**A wanted mean nearest-neighbour distance for TiS (NiAs type): finding the right strain along [0001] under uniaxial stress**

For TiS (NiAs type), a mean nearest-neighbour distance of 2.486 Å is wanted, with a tolerance of 0.001 Å. The strain along [0001] under uniaxial stress is changed from run to run, and the mean nearest-neighbour distance is calculated each time with PET-OMat-S in UPET. Runs are restricted to a fixed set of settings, namely -1.6, -0.8, 0, +0.8 and +1.6 %.

To begin with, a calculation is made at -0.8 %. It gives 2.477 Å.

The result obtained so far is too low. This can be corrected by using the fact that stretching a crystal usually moves its atoms apart. On that basis +0.8 % is chosen, giving 2.486 Å.

The target is therefore met within the tolerance, and the search ends here after two runs.